The aim is to find the biaxial strain in the (001) plane at which the strain normal to the plane of MnPt7 (Cmmm) equals 1.9 % to within 0.2 %. Calculations were performed with PBEsol in VASP 6.6.1. Calculations are available only at -1.5, -0.75, +0.75 and +1.5 %.

At +0.75 %, the first calculation yields -1.0 %.

The value obtained so far is too low, and a crystal that is stretched in a plane usually gets thinner across it. The search therefore moved to -1.5 %, where the result is 1.9 %.

This meets the target within the tolerance, so the search terminates.